At which strain along [1-100] under uniaxial stress would the density of MnCoP (P-62m) come to 7.13 g/cm³, within 0.01 g/cm³? This was determined by MACE-MPA-0 calculations in MACE. The set of settings at which runs could be made was restricted to -0.75, 0, +0.75 and +1.5 %.

Starting at 0 %, the calculated value was 7.15 g/cm³.

The run left the value too high. As stretching a crystal usually lowers its density, the setting was moved to +0.75 %, and the result was 7.13 g/cm³. The result lay close enough to the target of 7.13 g/cm³, so the search stopped here.